Which of 16 films that contain silicon attains a density of states near the Fermi level of 0.18 states/eV per atom, within a tolerance of 0.03 states/eV per atom? Candidates are calculated in turn, at the LDA level in CP2K.

Previous calculations provide the mean nearest-neighbour distance for all of the candidates. These values are given below.

| candidate | crystal structure | film | mean nearest-neighbour distance (Å) |
|---|---|---|---|
| SiC(10-10) | NiAs type | 4.9 Å | 1.9434 |
| TiCoSi(001) | Pnma | 10.2 Å | 2.3184 |
| Ti2SiGe3(100) | C2 | 8.7 Å | 2.5347 |
| Zr5Ga9Si6(100) | – | 10 Å, Si at the surface | 2.6553 |
| Co3Ni2Si10(100) | C2/m | 10.9 Å | 2.2521 |
| Si2Ge2SnC(100) | Imm2 | 5.4 Å | 2.1408 |
| Ni4Si3Ge(001) | – | 11 Å, Ge at the surface | 2.2535 |
| SiGePbC(11-20) | P3m1 | 5.7 Å | 2.0372 |
| LaNi2Si(11-20) | R-3m | 6.0 Å | 2.4023 |
| NiSi2(111) | fluorite | 15.7 Å | 2.2943 |
| Si4C(100) | I-4m2 | 7.0 Å | 2.0343 |
| Ni3Si2Ge(100) | – | 8 Å, Ge at the surface | 2.2700 |
| ZrCuSiAs(100) | P4/nmm | 5.5 Å | 2.4982 |
| TiSi2(010) | Fddd | 6.2 Å | 2.4861 |
| CoNiSi4(100) | Pmmn | 7.5 Å | 2.2791 |
| Ti5Cu2Si3(010) | – | 9 Å, Cu at the surface | 2.4276 |

In earlier results for films that contain silicon, the mean nearest-neighbour distances and densities of states near the Fermi level have mostly risen together, a larger mean nearest-neighbour distance usually meaning a higher density of states near the Fermi level. The selection follows this pattern.

1. First in line is Ni3Si2Ge(100), with a calculated density of states near the Fermi level of 0.59 states/eV per atom.
2. The next candidate, SiC(10-10), has a smaller mean nearest-neighbour distance, namely 1.9434 Å, since the last result was too high. Its value is 0.17 states/eV per atom.

This is the crystal that was looked for, and no further candidates need be examined.